## Crystals that contain oxygen: locating a crystal with a prescribed minimum direct gap

We searched 11 crystals that contain oxygen for a crystal whose minimum direct gap equals 5.30 eV to within 0.20 eV, calculating one candidate at a time with HSE06@PBE in GPAW. Prior to these calculations, the structures were relaxed with PBE.

For all candidates, the mean atomic mass had been determined previously. The values are listed below.

| candidate | structure | mean atomic mass (u) |
|---|---|---|
| ZnP2O6 | C2/c | 24.8 |
| SnO2 | C2/c | 50.2 |
| Ba2I2O | Cmmm | 108.9 |
| GePb2O6 | C2 | 64.8 |
| SiO2 | P4_12_12 | 20.0 |
| MgCd2SnO4 | Amm2 | 54.0 |
| Na2O | antifluorite | 20.7 |
| LuTaO4 | I-4m2 | 70.0 |
| In2SiGeO7 | Cm | 40.2 |
| Y3NbO7 | Cmcm | 42.9 |
| LiZnP2HO7 | P-1 | 20.6 |

The choice was guided by earlier results for crystals that contain oxygen, in which a higher mean atomic mass mostly went with a smaller minimum direct gap.

1. For Na2O, the first crystal calculated, the result was 3.37 eV.
2. The value was below the target. A crystal with a lower mean atomic mass, SiO2 at 20.0 u, was calculated next and yielded 7.33 eV.
3. Since the value exceeded the target, the next candidate had a higher mean atomic mass. This was LiZnP2HO7 (20.6 u), which gave 6.49 eV.

The search ended without a match. From the results obtained and the rule that guided the search, the mean atomic mass of the wanted crystal was expected to lie between 20.6 u and 20.7 u, but none of the untried candidates fell in that range. The closest result was that of LiZnP2HO7, at 6.49 eV.